Searching among crystals that contain zinc for a crystal with a target formation energy

The formation energy is to be calculated with PW91 in GPAW 26.7.0, one crystal at a time, until one of 15 crystals that contain zinc is found with a value of -0.6603 eV/atom, within 0.0400 eV/atom. The following values of mean nearest-neighbour distance come from earlier calculations on the candidates.

| candidate | mean nearest-neighbour distance (Å) |
|---|---|
| ZnSe (rock salt) | 2.680 |
| CaZn2Ga2 (P4/nmm) | 2.674 |
| ZnHgSiS4 (I-4) | 2.243 |
| Mg3ZnSe4 (P-6m2) | 2.577 |
| ScZn2Ni (Heusler) | 2.677 |
| Mg3ZnO4 (P-6m2) | 2.028 |
| Zn4TeSeS2 (P3m1) | 2.412 |
| ZnCd (WC type) | 2.898 |
| ZnSe (NiAs type) | 2.687 |
| TiZn (CsCl type) | 2.719 |
| KZn2Ga2 (P4/nmm) | 2.807 |
| ZnCdSeS (R3m) | 2.434 |
| Zn2NiAu (Heusler) | 2.642 |
| Zn3CdSe4 (Amm2) | 2.492 |
| ZnHgSiSe4 (I-4) | 2.392 |

The choice of candidates is guided by a trend seen in earlier results for crystals that contain zinc: where the mean nearest-neighbour distance is larger, the formation energy is mostly higher as well.

ZnCdSeS is calculated first, and its formation energy is -0.7063 eV/atom.

The result lies below the target, which points to a larger mean nearest-neighbour distance. The next candidate is Zn3CdSe4, with 2.492 Å, and it gives -0.6511 eV/atom.

With this the search is complete. This crystal meets the target of -0.6603 eV/atom within the tolerance.